Which of 10 crystals that contain tin has a minimum direct gap of 1.76 eV, within 0.10 eV? We calculate the minimum direct gap with r2SCAN in VASP, one candidate at a time.

We start from the mean nearest-neighbour distance of each candidate, which earlier calculations provide. The values are collected below.

| candidate | mean nearest-neighbour distance (Å) |
|---|---|
| Ca2TiSnO6 (P4mm) | 2.051 |
| Ge4SnTe2S3 (R3m) | 2.675 |
| Sr2SnS4 (Ama2) | 2.547 |
| LaSn2BiO6 (R-3) | 2.177 |
| SiGeSn2O8 (R3m) | 1.704 |
| KSnSb (P6_3mc) | 3.132 |
| K2SnI4BrCl (I4mm) | 2.977 |
| SnSeS (Cc) | 2.457 |
| SnSeS (R3m) | 2.628 |
| CsSnBr3 (Pnma) | 3.022 |

Earlier results for crystals that contain tin show that those with a larger mean nearest-neighbour distance mostly have a smaller minimum direct gap. We use this to guide the choice.

We start with SnSeS (R3m). Its minimum direct gap is 1.01 eV.

We need a higher result, which points to a smaller mean nearest-neighbour distance. LaSn2BiO6, with 2.177 Å, gives 1.69 eV.

That meets the target of 1.76 eV within the tolerance, so this is the crystal we wanted.